For Ti4MoN5 (C2/m), the aim is to find the thickness of a film with (100) faces at which the surface energy becomes 2.929 J/m², within 0.007 J/m². This was done with PBEsol, using VASP. Keep in mind that we can run it at 4.3, 8.6, 12.9 and 17.2 Å, and at no other setting.

The first setting tried was 17.2 Å, and it gave 2.895 J/m². Next comes 8.6 Å, with a result of 2.944 J/m². The reason for this choice is that the first run, at an end of the available settings, gave a value that was too low, which leaves only one side open.

Since the target falls between the results at 8.6 Å and 17.2 Å, I tried 12.9 Å, which lies between them. The result was 2.926 J/m². That meets the target within the tolerance, so there was no need to go further. In all, the search used three runs.